### Setting the mean nearest-neighbour distance of TaMo (CsCl type) through the shear strain between [001] and [110]

This section determines, by calculation with PBE in CP2K, the shear strain between [001] and [110] that gives TaMo (CsCl type) a mean nearest-neighbour distance of 2.7732 Å to within 0.0040 Å. At settings other than 0, +1.8, +3.6 and +5.4 %, no runs could be done.

The first run, at 0 %, gives 2.7987 Å.
Since the search began at an end of the range and the result there is too high, only one side of the range is left to examine. The calculation at +3.6 % gives 2.7513 Å.
By a linear estimate based on the last two runs, the target lies at about +1.9 %. The next run is therefore at +1.8 %, with the result 2.7750 Å.
The deviation from the target is now within the tolerance, and the search is concluded.